### Finding the biaxial strain in the (0001) plane that gives InN (wurtzite) a target longitudinal speed of sound

The question here is at which biaxial strain in the (0001) plane the longitudinal speed of sound of InN (wurtzite) reaches 5.42 km/s, within 0.02 km/s. We answer it with PBEsol calculations in Quantum ESPRESSO 7.5. You can choose from 0, +1.5, +3 and +4.5 %. Other settings cannot be run.

At +1.5 %, the first calculation comes out at 5.37 km/s.

Since the result falls short and a single run shows no direction, we check 0 % as well. There the value is 5.48 km/s. Neither 0 % nor +1.5 % gives a result within the tolerance, although the target 5.42 km/s lies between them and no setting sits in between. We report +1.5 % as the closest, with 5.37 km/s. Drawing a straight line between the two results suggests the target would be reached near +0.8 %.